For CdSiP2 (I-42d), the thickness of a film with (110) faces is sought at which the minimum direct gap comes to 1.42 eV, with a tolerance of 0.01 eV. Each run is an r2SCAN+D4 calculation in the unnamed code. The crystal structures used in these calculations had previously been relaxed with HSE06. Calculations are available only at 6, 10, 14 and 18 Å.

A first calculation at 6 Å yields 0.84 eV. A value that is too low at the extreme setting of the range leaves only one direction open. The search continued with 10 Å and obtained 1.29 eV. The last step went in the right direction but not far enough, so the next run is made further on, at 14 Å. It gives 1.42 eV. This lies within the tolerance, and the search ends after three runs.